## Finding the right mean nearest-neighbour distance among crystals of space group R32

The goal was to find, among 10 crystals of space group R32, a crystal with a mean nearest-neighbour distance of 1.560 Å, give or take 0.050 Å. Candidates were calculated one by one with r2SCAN+rVV10 in the unnamed plane-wave code.

The table gives the mean atomic mass of each candidate, known in advance.

```
candidate  mean atomic mass (u)
BaSr3Si8                   52.1
BaHfAl2O6                  46.6
CaHfAl2O6                  36.9
B6AsN5                     17.5
SrGeO3                     41.6
GeSnO3                     47.9
MgHfAl2O6                  35.3
Ba3SrSi8                   60.4
AlB2N3                     15.1
ScB2N3                     18.1
```

This rule held for crystals of space group R32 in earlier results: those with a higher mean atomic mass mostly had a larger mean nearest-neighbour distance. It shaped the order of the search.

First came B6AsN5, and its mean nearest-neighbour distance turned out to be 1.507 Å. That was too low, so the next candidate had a higher mean atomic mass: MgHfAl2O6, with 35.3 u. It gave 1.900 Å. A linear estimate from the last two results pointed to a mean atomic mass of roughly 19.9 u. The closest candidate left was ScB2N3 (18.1 u), which gave 1.551 Å. With that result, the search had found its crystal after three runs.